Here the goal is a volume per atom of 17.1 Å³ for Ti (hcp), within 0.1 Å³, and the setting to vary is biaxial strain in the plane normal to [001]. All runs use PBE in the unnamed code. Settings other than -1.73, 0, +0.97 and +2.28 % could not be run, so only those values are covered.

First try: 0 %, which gives 17.4 Å³. Given that stretching a crystal usually gives it more volume and that the result is too high, −1.73 % is next. That run returned 17.1 Å³. That is within tolerance of the target, so the search stops here.